At which biaxial strain in the (001) plane does the effective hole mass of Tl3GeF7 (P4/mbm) reach 1.106 mₑ, within 0.006 mₑ? This is answered here by calculations with PBEsol in GPAW. Calculations are available only at the following settings: -1.6, -0.8, 0 and +0.8 %.

At 0 %, the starting point, the result is 1.143 mₑ. Too high so far. A second point is needed to see the direction, and the run at -1.6 % gives 1.089 mₑ. Drawing a straight line through the last two points gives about -1.10 % for the target. The nearest setting we can use is -0.8 %. It gives 1.117 mₑ. The search ends without a match. Settings -1.6 % and -0.8 % sit next to each other and their results enclose 1.106 mₑ, yet both fall outside the tolerance. The best available choice is -0.8 %, giving 1.117 mₑ, and a straight line between the two results would reach the target near -1.11 %.

The table below lists every run described above, in the order in which it was carried out.

| strain (%) | hole mass (mₑ) |
|---|---|
| 0 | 1.143 |
| -1.6 | 1.089 |
| -0.8 | 1.117 |